### Finding a crystal with a target volume per atom among crystals of space group Cmmm that contain sulfur

In this example we have 10 crystals of space group Cmmm that contain sulfur and want to find one whose volume per atom is 24.9 Å³, within 0.2 Å³. The volume per atom is calculated for one candidate at a time, using MACE-MPA-0 in MACE 0.3.16.

To guide the search, we use the mean atomic mass, which is already known for every candidate and is listed in the following table.

```
candidate,mean atomic mass (u)
InSbS4,60.80
Ge3SnS4,58.10
TaSnS4,71.32
HfNb3S4O4,54.12
VSnS4,49.65
GeSnS4,53.26
NbSnS4,56.64
Ta2S5,74.60
FeSbS4,50.97
HfTiS4,59.10
```

To choose among the candidates, we rely on earlier results for crystals of space group Cmmm that contain sulfur. In those, a higher mean atomic mass has mostly been accompanied by a larger volume per atom.

For VSnS4, the first candidate, the result is 20.7 Å³.

To bring the value up toward the target, we pick a crystal with a higher mean atomic mass, namely InSbS4 with 60.80 u. It yields 24.2 Å³.

The result is too low. Following our rule, we turn to TaSnS4, which has a higher mean atomic mass of 71.32 u, and obtain 22.8 Å³.

With TaSnS4, the value went the wrong way, so the mean atomic mass cannot be the only thing that counts. The search goes on. Since the result is too low, the next candidate should have a higher mean atomic mass. Ta2S5, at 74.60 u, gives 24.8 Å³.

This crystal therefore meets the target of 24.9 Å³ within the tolerance, and the search stops after four runs.